Identifying a crystal with a given defect formation energy among point defects in crystals that contain chlorine

Using PBE+D3(BJ) in VASP 6.6.1, we calculated the defect formation energy for one candidate at a time in order to find which of 13 point defects in crystals that contain chlorine reaches 0.70 eV within 0.10 eV. Values of outward shift of the neighbours for each candidate, taken from earlier calculations, are listed below.

```
candidate   crystal structure                                                                               defect  mean outward shift of neighbours (Å)
Mg3Cl5F                  P3m1                                                          F vacancy, cell of 35 atoms                                  0.08
ZrNCl                    R-3m                                                         Cl vacancy, cell of 23 atoms                                 −0.01
Cd2I3Cl                  R-3m                                                   Cl-on-I antisite, cell of 24 atoms                                 −0.04
ZrCl4                    P2/c                                           Cl vacancy (2-fold site), cell of 29 atoms                                  0.32
WMoP2Cl2                 P3m1                                            P vacancy (next to 3 W), cell of 23 atoms                                 −0.02
Hf2BrN2Cl                 R3m                                                         Br vacancy, cell of 23 atoms                                  0.00
AlCl3                    C2/m  Cl vacancy (site 1 of 2), −1.5% biaxial strain in the (001) plane, cell of 31 atoms                                 −0.04
ZrTiBr3Cl3               P31m                                                         Br vacancy, cell of 23 atoms                                  0.31
MgCl2                    R-3m                 Mg vacancy, +2% biaxial strain in the (0001) plane, cell of 35 atoms                                  0.02
HfTiN2Cl2                Pmm2                                          Cl vacancy (next to 2 Ti), cell of 23 atoms                                  0.15
BiTeCl                 P6_3mc          Bi-on-Te antisite, −1% biaxial strain in the (0001) plane, cell of 24 atoms                                 −0.03
HfNCl                    Pmmn                                                   Cl-on-N antisite, cell of 24 atoms                                  0.05
HfCl4                    P2/c                                                         Hf vacancy, cell of 29 atoms                                 −0.41
```

Earlier data for point defects in crystals that contain chlorine suggest that the outward shift of the neighbours and the defect formation energy vary together: where the outward shift of the neighbours is larger, the defect formation energy is mostly higher as well. The choice of candidates followed this pattern.

For the first candidate, the F vacancy in Mg3Cl5F, the calculation gave 6.34 eV.

With the result above the target, the search moved to the Hf vacancy in HfCl4, whose outward shift of the neighbours is smaller at −0.41 Å, and obtained 0.72 eV.

As the value lies within the tolerance, this is the crystal sought, found after two runs.